The question is which share of B replaced by Al brings the mean nearest-neighbour distance of BN (wurtzite) to 1.74 Å, within 0.01 Å. It is answered with optB88-vdW in SIESTA. The data set covers 0, 16.7, 66.7, 83.3 and 100 % and no other settings.

We start at 0 %. This gives 1.58 Å. The first run used a setting at one end of the range. Its result was too low. Only settings on one side are left. The next run uses 66.7 % and gives 1.71 Å. The last two runs give a linear estimate of about 82 %. The next run is at 83.3 %, the nearest available setting. It gives 1.78 Å. No available setting works. 66.7 % gives a result on one side of 1.74 Å and 83.3 % on the other. They are neighbours. Both miss the tolerance. The nearest result is 1.71 Å, from 66.7 %. Interpolating between the two gives about 74 %.